Finding the pressure that gives VSi5C6 (P-4m2) the mean nearest-neighbour distance we want

Our goal here is a mean nearest-neighbour distance of 1.894 Å for VSi5C6 (P-4m2), within 0.001 Å. We vary the pressure and calculate each setting with PET-OMat-S in UPET 0.3.1. Here the calculations cover 0, 2.5, 5, 7.5 and 10 GPa and no other settings.

We begin with 7.5 GPa, which gives 1.879 Å.

Right now we are too low. Here the physics helps: pressure usually brings the atoms closer together. That points us to 2.5 GPa, which gives 1.894 Å.

Close enough: the result sits within the tolerance, so the search ends here.